Which of the 12 sheets that contain gallium has a minimum direct gap of 1.9 eV, to within 0.1 eV? Calculations with rev-vdW-DF2 in VASP 6.6.1 answer this, taking one candidate at a time.

The table lists the mean nearest-neighbour distance of each candidate as obtained in earlier calculations.

| candidate | form | mean nearest-neighbour distance (Å) |
|---|---|---|
| Ga4TeSeS2 | 2 layers | 2.45 |
| GaS | 2 layers | 2.35 |
| GaSb3Te2SeS3 | single layer | 2.67 |
| GaInS2 | parallel, S over a hollow | 2.45 |
| GaInS3 | single layer | 2.35 |
| GaSe | turned 180°, Se over Ga | 2.47 |
| GaSBr | single layer | 2.46 |
| GaIn3Se4 | single layer | 2.59 |
| Ga3In3Se4S2 | 2 layers | 2.50 |
| GaBi2SbTe6 | 2 layers | 2.91 |
| GaInTeSe | 3 layers | 2.62 |
| Ga3In3Te2Se4 | 2 layers | 2.59 |

The choice is guided by earlier results for sheets that contain gallium, in which a larger mean nearest-neighbour distance was mostly accompanied by a smaller minimum direct gap. Run 1: Ga4TeSeS2, 0.8 eV. The value is below the target, which calls for a smaller mean nearest-neighbour distance. GaS, at 2.35 Å, gives 2.0 eV. The tolerance is met, and this crystal is the one looked for. The search took two runs.